Which of 10 crystals that contain zinc has a maximum zone-centre phonon frequency without LO shift of 515 cm⁻¹, within 10 cm⁻¹? The maximum zone-centre phonon frequency without LO shift is calculated with PBEsol in VASP, one candidate at a time.

The table below lists the volume per atom of each candidate, taken from earlier calculations.

```
candidate            volume per atom (Å³)
MgZnSe2 (Pmn2_1)                   24.254
CdZnS2 (P4/mmm)                    17.980
ZnSnAs2 (I-42d)                    25.093
LiZn2Ir (Heusler)                  13.229
ZnBeO2 (C2/m)                      10.227
HfZn2 (cubic Laves)                15.752
Zn2Cd4Te5Se (Pmm2)                 31.029
MgZnCd3Te5 (R3m)                   32.767
Zn4SeS3 (P-43m)                    19.998
ZnCdHgSe3 (Imm2)                   26.412
```

To choose among the candidates, we use what earlier results for crystals that contain zinc show: a larger volume per atom mostly comes with a lower maximum zone-centre phonon frequency without LO shift. First calculated is Zn2Cd4Te5Se, and the result is 187 cm⁻¹. Since the result lies below the target, we turn to a crystal with a smaller volume per atom. This is Zn4SeS3, at 19.998 Å³, and it gives 310 cm⁻¹. The value is too low. A smaller volume per atom should help, so LiZn2Ir (13.229 Å³) is next. Its result is 391 cm⁻¹. That is too low, so the next candidate has a smaller volume per atom: ZnBeO2, with 10.227 Å³. It gives 1038 cm⁻¹. No crystal was found. Taken together, the computed values and the search rule indicate that the wanted volume per atom lies between 10.227 Å³ and 13.229 Å³. None of the candidates not yet computed falls there. Of the crystals computed, LiZn2Ir came closest, with 391 cm⁻¹.